For GaIn3O6 (Pm), the strain along [100] under uniaxial stress is sought at which the band gap comes to 0.789 eV (within 0.007 eV). Calculations with PBEsol in Quantum ESPRESSO 7.5 were used for this. Runs can only be performed at the following settings: 0, +1, +2 and +3 %.

A first calculation was made at 0 %, giving 0.863 eV. A result that is too high at the edge of the range leaves only one direction open. Accordingly, +1 % was chosen next, giving 0.835 eV. A linear estimate from the last two runs puts the target at about +2.6 %. The closest setting available, +3 %, was used and gives 0.772 eV. A straight line through the last two runs reaches the target at about +2.5 %. The nearest available setting is +2 %, which gives 0.805 eV. No setting was found that meets the tolerance. The target of 0.789 eV lies between the results for the neighbouring settings +2 % and +3 %, but neither result falls within tolerance. The closest is +2 %, with 0.805 eV. A straight line between the two results reaches the target at about +2.5 %.